**Band gap across crystals of space group Pmm2: looking for a match**

Target: a band gap of 2.528 eV, within 0.100 eV, among 14 crystals of space group Pmm2. Calculations are PBEsol in Quantum ESPRESSO 7.5, one candidate per run. The crystal structures had been relaxed with LDA before these calculations.

The table below gives the mean atomic mass of each candidate, which I already had.

```
candidate     mean atomic mass (u)
WMoN2                           77
HfTa3Si4                       104
Zr3HfO8                         48
AlGaIn2As4                      78
AlGaIn2Sb4                     102
Zr3TiO8                         37
Zr3SiO8                         36
RuWN2                           78
AlGaIn2SbAs3                    84
Ti2SeS                          52
ZrTa3Si4                        93
AlGaIn2Sb3As                    96
Zr3NbO8                         41
Zr3GeO8                         40
```

I go by a trend among crystals of space group Pmm2: a higher mean atomic mass usually comes with a smaller band gap.

Candidate 1 is Zr3TiO8. Result: 2.735 eV. Too high. I moved to Zr3NbO8, whose mean atomic mass is higher (41 u), and got 0.000 eV. Too low. I moved to Zr3GeO8, whose mean atomic mass is lower (40 u), and got 2.188 eV. Stopping the search. By the guiding rule and what I have computed, the mean atomic mass of the crystal I am after should sit between 37 u and 40 u. None of the remaining candidates lies there. Closest so far: Zr3TiO8, at 2.735 eV.